**Search over biaxial strain in the (11-20) plane for a target volume per atom of GeTe (R3m)**

Wanted is the biaxial strain in the (11-20) plane at which the volume per atom of GeTe (R3m) comes to 26.55 Å³, give or take 0.06 Å³. The answer comes from calculations with PBEsol in Quantum ESPRESSO. The available settings are limited to 0, +1, +2 and +3 %.

The search starts at +3 %. The result is 27.39 Å³.

So far the value is too high. It is known that stretching a crystal usually gives it more volume. This points to +1 % as the next setting. The result is 26.55 Å³. This meets the target of 26.55 Å³. The search took two runs.